For Cu2S (P4_32_12), the minimum direct gap depends on the thickness of a film with (001) faces. This search finds the thickness of a film with (001) faces that gives a minimum direct gap of 1.323 eV, within 0.040 eV. The calculations are done with PBEsol in Quantum ESPRESSO. Only the settings 5.2, 7.8, 10.4 and 13 Å are available for runs.

The first run is at 10.4 Å. It gives 1.113 eV. The value is too low. One run is not enough to know which way to go. A second run at 13 Å provides this. It gives 1.022 eV.

The last step increased the distance to the target. The next setting, 5.2 Å, lies on the other side. The calculation gives 1.725 eV. Since the target lies between the values at 5.2 Å and 10.4 Å, the search narrows to that range. The next setting is 7.8 Å. It gives 1.320 eV. The result matches the target of 1.323 eV within the tolerance. No further runs are needed.